Let's search 11 crystals that contain tellurium for one whose minimum direct gap comes to 4.0 eV, within 0.1 eV, calculating one candidate at a time with r2SCAN in the unnamed code.

What we have to start with is the mean atomic mass of each one:

| candidate | mean atomic mass (u) |
|---|---|
| ZnTe (zinc blende) | 96 |
| Pb6Te3SeS2 (Pmmm) | 147 |
| ZnBeTeSe (Pmm2) | 70 |
| KLuTe2 (R-3m) | 117 |
| BeTe (zinc blende) | 68 |
| Zn3BeTe4 (P-43m) | 89 |
| Sc2GeTe4 (I-4m2) | 96 |
| PbTe (rock salt) | 167 |
| TlAgTe (Pnma) | 147 |
| MgTe (zinc blende) | 76 |
| ZnTe (wurtzite) | 96 |

Going by earlier results for crystals that contain tellurium, those whose mean atomic mass is higher mostly have a minimum direct gap that is smaller. That steers the next pick.

Starting with ZnTe (wurtzite), we get a minimum direct gap of 1.8 eV. This undershoots. The search turns to BeTe, whose mean atomic mass is lower at 68 u. The result is 4.0 eV. So the search is over, since this crystal is the one being looked for.